Finding a crystal with a specified ionisation energy among films with (001) faces

Which of 14 films with (001) faces has an ionisation energy of 8.26 eV, within 0.10 eV? This was determined by calculating the ionisation energy of one candidate at a time in GPAW with HSE06@PBE. Structural relaxation was done separately with PBE, and the relaxed structures were used as input. Earlier calculations provide band gap for all candidates, as summarised below.

```
candidate	crystal structure	film	band gap (eV)
SiGe(001)	Pmma	11.2 Å, H-capped	1.8
HfO2(001)	rutile	6.4 Å	5.7
K2Au2GeSe4(001)	Fddd	11.8 Å	2.3
SiO2(001)	rutile	8.1 Å	4.4
WSBr(001)	F-43m	10.1 Å	1.5
CaSe(001)	rock salt	11.9 Å	3.4
CsAgCl2(001)	Cmcm	8.7 Å	4.2
Li2SO4(001)	P2_1/c	8.0 Å	7.4
Si(001)	diamond	8.2 Å, H-capped	2.2
GeSnO4(001)	P2_1/c	5.1 Å	2.6
CaMgH4(001)	P2_1/m	12.0 Å	3.9
LuTaO4(001)	P2/c	10.5 Å	5.4
Ba2SnO4(001)	I4/mmm	13.4 Å	3.7
TaNO(001)	P2_1/c	5.1 Å	3.1
```

The choice was guided by a trend seen in earlier results for films with (001) faces: a larger band gap mostly comes with a higher ionisation energy.

1. The first candidate is TaNO(001), for which an ionisation energy of 7.12 eV is obtained.
2. This is too low, so a crystal with a larger band gap is taken next: SiO2(001), with a band gap of 4.4 eV. It gives 8.27 eV.

With the target of 8.26 eV matched within tolerance, the search ends at this crystal after two runs.